Energy above the bulk screening of single layers that contain iodine

We search 9 single layers that contain iodine for an energy above the bulk of 0.433 J/m² within 0.007 J/m², running rev-vdW-DF2 in VASP on one candidate after another.

The following table gives the mean nearest-neighbour distance of the candidates, taken from earlier calculations.

| candidate | mean nearest-neighbour distance (Å) |
|---|---|
| GeSnPI | 2.648 |
| BiIO | 2.698 |
| BiSbS2I2 | 2.766 |
| Tl2ICl | 3.117 |
| TiAsI | 2.634 |
| FeI2 | 2.803 |
| GeIBr | 2.899 |
| CoNiAsI | 2.334 |
| FeCoPI | 2.243 |

Within single layers that contain iodine, a larger mean nearest-neighbour distance mostly means a lower energy above the bulk, as earlier results show. This trend steers the selection.

First, BiSbS2I2 yields 0.412 J/m².

The value undershoots, so we select BiIO, whose mean nearest-neighbour distance of 2.698 Å is smaller. This gives 0.266 J/m².

Against expectation, BiIO shifts the result away from the target. We conclude that mean nearest-neighbour distance alone does not control it and continue. To raise the value, we pick a crystal with a smaller mean nearest-neighbour distance, CoNiAsI at 2.334 Å. It gives 0.431 J/m².

This crystal satisfies the target of 0.433 J/m² within the tolerance, and the search closes after three runs.